The question addressed here is what biaxial strain in the (001) plane gives ZrTaNb2Si8 (C222) a volume per atom of 15.340 Å³, to within 0.040 Å³. Each step is a calculation with PET-OMAD-S, carried out in UPET. The available settings are limited to 0, +1.2, +2.4 and +3.6 %.

At 0 %, the starting point, the result is 14.805 Å³.

The current value is too low, and stretching a crystal usually gives it more volume. The search therefore continued with +2.4 %, which produced 15.336 Å³. This is within the tolerance of the target, so the search ends here.